# Selecting from crystals of three elements by effective electron mass

Among 16 crystals of three elements, which reaches an effective electron mass of 0.561 mₑ to within 0.020 mₑ? Calculations with GPAW at the GLLB-SC level, one crystal at a time, decide it. The geometries come from an earlier LDA relaxation. The table lists the minimum direct gap of each candidate, taken from earlier calculations.

| candidate | structure | minimum direct gap (eV) |
|---|---|---|
| Zn6TeSe5 | R3 | 2.3 |
| ZrPtGe | half-Heusler | 2.3 |
| LiBeAs | P4/nmm | 2.2 |
| Zn5CdTe6 | C222 | 1.0 |
| Sn4Se3S5 | R3m | 1.3 |
| Si2Ge3Sn | Imm2 | 0.8 |
| Zn3TeS2 | P3m1 | 1.0 |
| Sr2IBr3 | P-6m2 | 6.9 |
| KMgSb | P4/nmm | 2.8 |
| ZnHgS2 | P3m1 | 1.1 |
| ZrSi5N8 | I-4 | 5.8 |
| Si2CO6 | C2 | 10.5 |
| MgZnSe2 | R3m | 3.1 |
| Sr2CaF6 | P-3m1 | 13.2 |
| SnPbO3 | Amm2 | 4.7 |
| Ca4P2O | I4/mmm | 3.0 |

The choice is guided by earlier results for crystals of three elements: where the minimum direct gap is larger, the effective electron mass is mostly larger.

First up is LiBeAs: 0.328 mₑ.

Since the value is too low, we pick ZrSi5N8 with its larger minimum direct gap (5.8 eV) and obtain 0.473 mₑ.

A straight line through the last two results puts the target at a minimum direct gap of about 8.0 eV. Closest among those left is Sr2IBr3 (6.9 eV), which gives 0.446 mₑ.

With Sr2IBr3, the value went the wrong way, which shows that the minimum direct gap is not the only factor. We go on. Since the value is too low, we pick Si2CO6 with its larger minimum direct gap (10.5 eV) and obtain 0.555 mₑ.

The result is within tolerance, so this is the crystal sought, and the search ends after four runs.